Finding the thickness of a film with (100) faces that gives ZrVNi4 (C2/m) its target work function

At which thickness of a film with (100) faces does the work function of ZrVNi4 (C2/m) hit 4.946 eV, within 0.006 eV? We find out by running PBEsol calculations in VASP. For this study, runs are limited to 3.9, 7.8, 11.7 and 15.5 Å, with nothing in between.

The first run, at 7.8 Å, gives 4.838 eV. Too low so far. One run is not enough to know which way to go, so a second one at 3.9 Å follows, giving 4.944 eV. The search ends here, since this is within the tolerance. Total: two runs.